Using PBEsol in VASP 6.6.1, I searched for the pressure at which Co3Pt (Cu3Au type) has a Fermi velocity of 3.398 ×10⁵ m/s, within 0.004 ×10⁵ m/s. Settings other than 0, 5, 10, 15 and 20 GPa could not be run, so only those values are covered.

I began at 0 GPa and got 3.291 ×10⁵ m/s. With the first run at the end of the range already too low, the search could only move one way. Running 10 GPa gave 3.362 ×10⁵ m/s. Linearly, the last two runs point to about 15.1 GPa. I used 15 GPa, the nearest setting, and got 3.391 ×10⁵ m/s. Still short of the target after a step the right way, so the run goes on to 20 GPa. It gives 3.412 ×10⁵ m/s. Since 15 GPa and 20 GPa are adjacent settings and their results straddle 3.398 ×10⁵ m/s without either landing within tolerance, there is nothing more to try. The nearest is 15 GPa, giving 3.391 ×10⁵ m/s. Drawing a straight line between the two gives about 16.7 GPa.

All runs in one place, in the order they were done:

| pressure (GPa) | mean Fermi velocity (×10⁵ m/s) |
|---|---|
| 0 | 3.291 |
| 10 | 3.362 |
| 15 | 3.391 |
| 20 | 3.412 |